Which of 9 films with (100) faces that contain sulfur has an ionisation energy of 4.657 eV, within 0.080 eV? The ionisation energy is calculated with r2SCAN in VASP 6.6.1, one candidate at a time. The table below lists the candidates together with their band gap, as obtained in earlier calculations.

```
candidate       crystal structure    film  band gap (eV)
LaCuSO(100)                P4/nmm   7.9 Å           1.86
Cd5Se4S(100)                 Imm2   6.5 Å           1.93
ZrHfS4(100)                 I-4m2   5.1 Å           1.63
CdAg2SiS4(100)              I-42m   5.5 Å           2.79
MgZn4S5(100)                 Imm2   7.6 Å           3.21
InAgS2(100)                Pna2_1  10.5 Å           1.22
Pb4TeSeS2(100)               C2/m  14.1 Å           1.45
SnPbTeS(100)                 Pmmn   8.7 Å           0.67
Pb5SeS4(100)                 C2/m  18.5 Å           0.88
```

Among films with (100) faces that contain sulfur, those with a larger band gap have mostly been found to have a higher ionisation energy as well. The choice is guided accordingly.

A first calculation is made for Pb4TeSeS2(100), giving 5.535 eV. Since the result is too high, a smaller band gap is required. The candidate SnPbTeS(100) (0.67 eV) gives 4.291 eV. A straight line through the last two results puts the target at a band gap of about 0.90 eV. Of the remaining candidates, Pb5SeS4(100) comes nearest (0.88 eV) and gives 4.671 eV. The target, 4.657 eV, is met by this crystal, which is therefore the one sought.